The question is this. At which biaxial strain in the (001) plane does the birefringence of MgO (rock salt) reach -0.023, within 0.002? We answer it with calculations using PBE in Quantum ESPRESSO 7.5. Not every setting can be computed. The runs are limited to 0, +1, +2 and +3 %.

At 0 %, the starting point, the value comes out as 0.000. The first setting tried was the outermost one available. The value it produced was too high. Only one direction is left open. The next run uses +2 % and returns -0.022. That is close enough to -0.023, and we can stop here.